The maximum zone-centre phonon frequency without LO shift of crystals of three elements and the choice of a crystal

A maximum zone-centre phonon frequency without LO shift of 393.9 cm⁻¹, within 10.0 cm⁻¹, is sought among 14 crystals of three elements, calculating the candidates one by one with revPBE in GPAW 26.7.0.

The candidates and their known mean atomic mass are these:

| candidate | structure | mean atomic mass (u) |
|---|---|---|
| CaGa2P2 | P6_3/mmc | 48.3 |
| MgBe2As2 | P-3m1 | 38.4 |
| Al2SbAs | P3m1 | 62.7 |
| TaNiSi | half-Heusler | 89.2 |
| GaInAs2 | P-4m2 | 83.6 |
| GaAlP2 | P3m1 | 39.7 |
| RbPbI3 | cubic perovskite | 134.7 |
| NaNbS2 | P6_3/mmc | 45.0 |
| LiInTe2 | P-4m2 | 94.2 |
| ZrNiSn | half-Heusler | 89.5 |
| GaBP2 | P3m1 | 35.6 |
| Hf2ZnSi | P4/mmm | 112.6 |
| Al2AsP | P-4m2 | 40.0 |
| InAlSb2 | P-4m2 | 96.3 |

Earlier results for crystals of three elements show that those with a higher mean atomic mass mostly have a lower maximum zone-centre phonon frequency without LO shift. The choice of candidate follows this rule.

1. Starting with Hf2ZnSi, the result is 262.8 cm⁻¹.
2. Since the result is too low, TaNiSi is taken next, with its lower mean atomic mass of 89.2 u. It gives 294.3 cm⁻¹.
3. This result is too low, so a crystal with a lower mean atomic mass is taken next: Al2SbAs, with a mean atomic mass of 62.7 u. It gives 340.0 cm⁻¹.
4. The result is too low, which points to a lower mean atomic mass. The next candidate is therefore NaNbS2, with a mean atomic mass of 45.0 u, and it gives 400.1 cm⁻¹.

The crystal sought is thus found, its value meeting the target of 393.9 cm⁻¹ within the tolerance.